Among 12 crystals with the rock-salt structure, one with a volume per atom of 12.4 Å³ is wanted. Results within 1.0 Å³ count as a match. The volume per atom comes from TPSS calculations in VASP, done for one candidate after another. The table below shows the known mean atomic mass of each candidate.

```
candidate,mean atomic mass (u)
CaTe,83.8
SnSe,98.8
CdSe,95.7
LaBi,173.9
GeSe,75.8
LiH,4.0
InN,64.4
TbSe,119.0
ZrSe,85.1
AlN,20.5
TaGe,126.8
ZrC,51.6
```

Earlier results for crystals with the rock-salt structure show a trend. Those with a higher mean atomic mass mostly have a larger volume per atom. We use this to guide the choice.

The first crystal to be calculated is CdSe. It gives 23.4 Å³.

This result is too high. So the next candidate should have a lower mean atomic mass. I chose ZrC, with a mean atomic mass of 51.6 u. It gives 13.1 Å³.

This crystal meets the target. No further candidates need to be checked.